# A search of crystals that contain mercury for a given volume per atom

Which of 9 crystals that contain mercury has a volume per atom of 19.9 Å³, within 0.2 Å³? The volume per atom is calculated with revPBE in VASP, one candidate at a time. For guidance, here is the known mean atomic mass of each candidate:

| candidate | mean atomic mass (u) |
|---|---|
| HgS (zinc blende) | 116 |
| YHg (CsCl type) | 145 |
| InHg (rock salt) | 158 |
| LiHg (CsCl type) | 104 |
| HgSe (zinc blende) | 140 |
| AlHg (zinc blende) | 114 |
| HgTe (zinc blende) | 164 |
| HgTe (I-4m2) | 164 |
| HgTe (rock salt) | 164 |

The choice is guided by earlier results. For crystals that contain mercury, a higher mean atomic mass mostly means a larger volume per atom.

First comes HgSe. The calculated volume per atom is 31.8 Å³. Since the result is too high, the next choice is LiHg, with a lower mean atomic mass of 104 u. The calculation gives 19.8 Å³. This is within the tolerance. The search is complete.